# Biaxial strain in the (001) plane as a handle on the volume per atom of ZrTi7N4 (Cm)

Which biaxial strain in the (001) plane gives ZrTi7N4 (Cm) a volume per atom of 12.819 Å³, within 0.030 Å³? Calculations with PET-OMat-S in UPET 0.3.1 will tell us. Before guessing, remember that the setting can only be -2, -1, 0, +1 and +2 %, because those are the runs we are able to do.

Our first run is at 0 %, and it returns 12.938 Å³.

We are too high at this point. The physics helps here: stretching a crystal usually gives it more volume. So we move to -2 %, and that gives 12.655 Å³.

If the change were linear, the target would be at about -0.8 %. Nearest to that is -1 %, and the run there gives 12.803 Å³.

So we are within the tolerance of the target and can stop here.